Question: which of 14 crystals of space group I-42m has a band gap of 2.0 eV, within 0.2 eV? We calculate the band gap one candidate at a time, using PBE in FLEUR. We did not relax the structures again here. They had already been relaxed with PBEsol.

For all candidates, the mean atomic mass is known in advance:

| candidate | mean atomic mass (u) |
|---|---|
| CaTi2PbO6 | 44 |
| La4Mn3FeSi4 | 74 |
| BeHg3O4 | 84 |
| LiZr4CuSb6 | 97 |
| ScAl2BiO6 | 40 |
| Hf3TiO8 | 59 |
| BaSrZr2O6 | 50 |
| KLaTi2O6 | 37 |
| Al3GaTe4 | 83 |
| LaYAl2O6 | 38 |
| BaSrHf2O6 | 68 |
| CaLi2GeO4 | 24 |
| LaYSc2O6 | 41 |
| MgZn2CdO4 | 41 |

In earlier results for crystals of space group I-42m, candidates whose mean atomic mass is higher mostly have a band gap that is smaller. We rely on this when choosing. First up is MgZn2CdO4, with a band gap of 0.9 eV. This is too low. So we pick a crystal with a lower mean atomic mass: CaLi2GeO4, at 24 u. It gives 4.4 eV. Drawing a straight line through the last two results gives a mean atomic mass of about 36 u. We pick KLaTi2O6, whose mean atomic mass of 37 u is closest. It gives 2.0 eV. This crystal matches the target within the tolerance. The search is done.